At which biaxial strain in the (0001) plane does the Young's modulus of TiSiC2 (R3m) reach 182 GPa, within 1 GPa? Calculations with PBEsol in Quantum ESPRESSO answer this. Runs can only be done at -0.75, 0, +0.75 and +1.5 %. Nothing in between is available.

The search begins at 0 %, with a result of 173 GPa.

The first value lies below the target. Which way to move is not yet known, so a second run follows at +1.5 %, with 187 GPa.

A straight line through the two latest runs crosses the target at about +0.96 %. The run at +0.75 %, nearest to this, gives 182 GPa.

The search ends at +0.75 %, where the value of 182 GPa meets the target of 182 GPa.